Adjusting thickness of a film with (100) faces to reach a specified minimum direct gap in Rb2SiI5Br (I4mm)

The aim is to find the thickness of a film with (100) faces at which Rb2SiI5Br (I4mm) has a minimum direct gap of 1.370 eV, within 0.030 eV. Each run is an r2SCAN calculation in the unnamed plane-wave code. The choice of setting is restricted to 3.9, 7.9, 11.8 and 15.8 Å.

Run 1, at 15.8 Å: 0.710 eV. Too low at the extreme setting, so the next run moves inward. At 11.8 Å the result is 0.734 eV. Not yet far enough. The search continues to 3.9 Å, where the result is 1.355 eV. This matches the target within tolerance. Three runs in total.

All runs from the text above, in order of execution, are collected in the table below.

| thickness (Å) | minimum direct gap (eV) |
|---|---|
| 15.8 | 0.710 |
| 11.8 | 0.734 |
| 3.9 | 1.355 |